Question: at which biaxial strain in the (001) plane does the density of SrTiO3 (cubic perovskite) reach 4.912 g/cm³, within 0.005 g/cm³? We answer it with calculations using PBE in VASP. The available settings are 0, +0.5, +1 and +1.5 %. There are no runs at any other setting.

At 0 %, the result is 4.977 g/cm³.

Current value: too high. The physics says that stretching a crystal usually lowers its density, so the next setting is +1 %, and it yields 4.909 g/cm³.

That meets the target of 4.912 g/cm³ within the tolerance, which ends the search.